A value of the strain along [001] under uniaxial stress is sought for which WMo2Si6 (C222) has a density of 7.568 g/cm³, within 0.004 g/cm³. The density is calculated with r2SCAN using GPAW. Only the settings -2.4, -1.6, -0.8 and 0 % can be used for runs.

At 0 %, a value of 7.509 g/cm³ is obtained.

So far the value is too low. It is known that stretching a crystal usually lowers its density, and the search is therefore moved to -1.6 %, where 7.566 g/cm³ results.

The target of 7.568 g/cm³ is thus reached within the tolerance, and the search ends here.